Finding the strain along [11-20] under uniaxial stress that gives WSe2 (P6_3/mmc) a wanted density

For WSe2 (P6_3/mmc), we search for the strain along [11-20] under uniaxial stress that yields a density of 9.344 g/cm³, allowing a deviation of 0.009 g/cm³. Each trial is a calculation with PBE+D3(BJ) in VASP. Runs can be made at 0, +1, +2 and +3 %, but not at values in between or beyond these.

Starting at +1 %, we obtain 9.459 g/cm³. The result up to this point is too high. It is known that stretching a crystal usually lowers its density, so the setting has to be shifted accordingly, and with +3 % the calculation gives 9.341 g/cm³. The result is close enough to the target value of 9.344 g/cm³ to fall within the tolerance, and the search is complete after two runs. An interpolation between the runs places the setting for exactly 9.344 g/cm³ at about +2.95 %.